Here the question is at which pressure the volume per atom of NaBr (rock salt) comes to 22.453 Å³ (within 0.200 Å³). Calculations with PBEsol in Quantum ESPRESSO provide the answer. Runs are available at 0, 1.5, 3 and 4.5 GPa and at no other settings.

At 0 GPa, the starting point, the result is 25.969 Å³. The value so far is too high. Since pressure lowers the volume per atom, the next run moved to 1.5 GPa, which gave 24.456 Å³.

A straight line through the last two runs reaches the target at about 3.5 GPa. The nearest available setting is 3 GPa, which gives 23.326 Å³. The linear estimate based on the last two runs is about 4.2 GPa. Running at 4.5 GPa, the nearest setting on offer, gives 22.427 Å³. The result falls within the tolerance, so this setting is the one we keep.